## Finding the biaxial strain in the (001) plane that gives BeNi (CsCl type) a chosen volume per atom

The question here is at which biaxial strain in the (001) plane the volume per atom of BeNi (CsCl type) reaches 8.853 Å³, within 0.010 Å³. We answer it with calculations using LAK in VASP. Keep in mind that runs exist for -1.6, -0.8, 0, +0.8 and +1.6 % only.

Starting at 0 %, we obtain 8.919 Å³. We know that stretching a crystal usually gives it more volume. With the value too high, the next run uses -1.6 % and gives 8.848 Å³. This is within the tolerance, so the search stops here. An interpolation between the runs suggests that exactly 8.853 Å³ corresponds to about -1.487 %.